Crystals of two elements: locating a crystal by its effective electron mass

Among 12 crystals of two elements, I searched for an effective electron mass of 0.436 mₑ within 0.030 mₑ, running PBEsol in SIESTA 5.4.2 for one candidate at a time. Each candidate already has a calculated minimum direct gap from earlier work. These are the values:

| candidate | minimum direct gap (eV) |
|---|---|
| NaN3 (R-3m) | 4.2 |
| V2O5 (Pbam) | 1.2 |
| Na2O (Pn-3m) | 0.6 |
| Si9Ge (R3m) | 1.4 |
| BaO2 (I4/mmm) | 2.1 |
| CsBr (rock salt) | 4.5 |
| ZrO2 (I4_1/amd) | 4.0 |
| GaN (zinc blende) | 1.8 |
| Sc2O3 (R3m) | 3.5 |
| GeO2 (P4_12_12) | 3.0 |
| SnO2 (P6_422) | 1.9 |
| SnC (P6_3mc) | 1.0 |

In crystals of two elements, the minimum direct gap and effective electron mass have mostly moved together in earlier results: a larger minimum direct gap, a larger effective electron mass. That is used to pick the next candidate.

GaN first: 0.161 mₑ. That is below target. Next is GeO2, with a larger minimum direct gap of 3.0 eV. Result: 0.430 mₑ. That is close enough to 0.436 mₑ to be within the tolerance, so this crystal is the one sought.